## A worked example: screening crystals of four elements by density

We have 13 crystals of four elements, and we want to find one with a density of 6.7 g/cm³, within 0.1 g/cm³. The density is calculated with Stillinger-Weber in LAMMPS, one candidate at a time.

To guide the search, we can use the mean atomic mass, which is known for all candidates. Here it is:

| candidate | mean atomic mass (u) |
|---|---|
| Hg4TeSeS2 (Pm) | 134.1 |
| ZnCdHg2Te4 (Pmm2) | 136.2 |
| Cd4Te2SeS (Cm) | 102.0 |
| Hg3TeSeS (Imm2) | 140.1 |
| Hg6Te3SeS2 (P31m) | 144.1 |
| Zn3CdTe3Se (R3m) | 96.3 |
| Cd3Hg2Se3S2 (R3m) | 103.9 |
| Zn3HgTeS3 (Cm) | 77.6 |
| CdHgTeSe (P3m1) | 129.9 |
| Zn2Hg4Te3Se3 (Pm) | 129.4 |
| ZnHg4Se3S2 (Imm2) | 116.9 |
| Zn5CdTe3Se3 (P3m1) | 88.3 |
| Zn8Te5Se2S (Pm) | 84.4 |

When we choose among the candidates, a pattern from earlier results helps. In crystals of four elements, those with a higher mean atomic mass mostly also have a higher density. We begin the search with Hg4TeSeS2. The result is 8.0 g/cm³. Since the value exceeds the target, the next candidate should have a lower mean atomic mass. The calculation for Cd4Te2SeS, whose mean atomic mass is 102.0 u, gives 5.7 g/cm³. Joining the last two results with a straight line points to a mean atomic mass near 116.0 u. We choose ZnHg4Se3S2, whose mean atomic mass of 116.9 u is closest, and get 7.5 g/cm³. From a straight line through the two most recent results, we aim for a mean atomic mass of about 110.3 u. The nearest candidate left is Cd3Hg2Se3S2, at 103.9 u, and the calculation gives 6.5 g/cm³. The search has now run its course without finding the crystal it was looking for. Based on the results and the rule we followed, the mean atomic mass of that crystal should lie between 103.9 u and 116.9 u. The remaining candidates all lie outside this range. For reference, the closest result was that of Cd3Hg2Se3S2, at 6.5 g/cm³.